Which of 12 crystals of space group Cmcm has a mean nearest-neighbour distance of 2.49 Å, within 0.04 Å? We calculated the mean nearest-neighbour distance one candidate at a time with r2SCAN in VASP. The candidates and their known mean atomic mass are as follows.

| candidate | mean atomic mass (u) |
|---|---|
| NaAlF4 | 21 |
| NaBBr4 | 59 |
| Al3NiCuIr | 66 |
| MgAl2Cu | 35 |
| CrNiO4 | 29 |
| CsLuCdS3 | 86 |
| InSb | 118 |
| CrNO4 | 22 |
| CrB | 31 |
| MgZr2O5 | 36 |
| Li2TeO4 | 29 |
| Li2CrO4 | 19 |

Earlier results for crystals of space group Cmcm show that those with a higher mean atomic mass mostly have a larger mean nearest-neighbour distance, which guides the choice among these candidates.

We started with InSb, which gives 2.97 Å. The result exceeds the target, so the next choice was CsLuCdS3, with its lower mean atomic mass of 86 u. It gives 2.71 Å. A straight line through the last two results puts the target at a mean atomic mass of about 59 u. Of the remaining candidates, NaBBr4 (59 u) comes nearest, and it gives 2.19 Å. Joining the last two results by a straight line suggests a mean atomic mass of roughly 75 u. The closest remaining candidate is Al3NiCuIr, at 66 u, which yields 2.47 Å. The search ends with Al3NiCuIr, whose value of 2.47 Å meets the target after four runs.